The question was which of 13 aluminium vacancies had a defect formation energy of 3.88 eV, within 0.40 eV. It was answered by PBE calculations in the unnamed plane-wave code, one candidate after another.

Earlier calculations had already given the outward shift of the neighbours for every candidate, as shown in the following table.

<table>
<tr><th>candidate</th><th>crystal structure</th><th>defect</th><th>mean outward shift of neighbours (Å)</th></tr>
<tr><td>Al2Cu</td><td>antifluorite</td><td>Al vacancy, cell of 47 atoms</td><td>0.0</td></tr>
<tr><td>Al3NiCu2</td><td>P2/m</td><td>Al vacancy (next to 6 Cu and 2 Ni), cell of 23 atoms</td><td>−0.2</td></tr>
<tr><td>Al2O3</td><td>Pbcn</td><td>Al vacancy, cell of 39 atoms</td><td>0.2</td></tr>
<tr><td>Al3GaIn2P6</td><td>Cm</td><td>Al vacancy (site 1 of 2), cell of 35 atoms</td><td>0.0</td></tr>
<tr><td>Al2CoNi</td><td>P4/mmm</td><td>Al vacancy, cell of 31 atoms</td><td>0.0</td></tr>
<tr><td>AlGaGeO5</td><td>Pc</td><td>Al vacancy (5-fold site), cell of 31 atoms</td><td>0.1</td></tr>
<tr><td>Al5Mo</td><td>R-3c</td><td>Al vacancy (next to 9 Al and 3 Mo), cell of 47 atoms</td><td>0.0</td></tr>
<tr><td>VAl3</td><td>I4/mmm</td><td>Al vacancy (site 2 of 2), cell of 35 atoms</td><td>−0.1</td></tr>
<tr><td>Nb6AlSiC4</td><td>P-6m2</td><td>Al vacancy, cell of 47 atoms</td><td>0.0</td></tr>
<tr><td>TiAl2Co3</td><td>Pmma</td><td>Al vacancy (site 1 of 2), cell of 23 atoms</td><td>0.0</td></tr>
<tr><td>Al6CoIr5</td><td>Cmmm</td><td>Al vacancy (next to 6 Al, 1 Co and 7 Ir), cell of 35 atoms</td><td>0.0</td></tr>
<tr><td>ZnAl6SiN8</td><td>Pm</td><td>Al vacancy (site 1 of 4), cell of 31 atoms</td><td>0.2</td></tr>
<tr><td>TaNbAl2N4O2</td><td>P1</td><td>Al vacancy (site 1 of 2), cell of 29 atoms</td><td>0.2</td></tr>
</table>

Among aluminium vacancies, a larger outward shift of the neighbours mostly went with a higher defect formation energy in earlier results, and the search made use of this.

The first calculation, for the Al vacancy in VAl3, gave a defect formation energy of 1.82 eV.

Being too low, this pointed to a crystal with a larger outward shift of the neighbours. The choice was the Al vacancy in Al2Cu, with 0.0 Å, and it gave 1.77 eV.

The Al vacancy in Al2Cu did not follow the rule of thumb, and its result lay further from the target. The outward shift of the neighbours was thus not all that counted, and the search went on. Since the value was too low, the Al vacancy in Al2O3 was calculated next, as its outward shift of the neighbours of 0.2 Å was larger. The result was 3.87 eV.

The value was within the tolerance, so this crystal was taken as the result of the search.